**AlGaIn2O6 (Cm): reaching a set band gap by adjusting biaxial strain in the (010) plane**

The question for AlGaIn2O6 (Cm) is at which biaxial strain in the (010) plane its band gap reaches 4.137 eV, within 0.008 eV. I am answering it with PBE0@PBE calculations in GPAW. The starting point was a set of structures relaxed earlier with r2SCAN. For this question I am limited to the settings -0.5, 0, +0.5 and +1 %, and I cannot place runs between them.

At 0 % I get 4.079 eV.

That is too low, but from one run I cannot yet say which way the setting should change. A second run at +1 % gives 3.965 eV.

Fitting a line to the last two runs puts the target at about -0.51 %, so I went to -0.5 % as the nearest setting. It gives 4.134 eV.

This meets the target within the tolerance, so I concluded the search after three runs.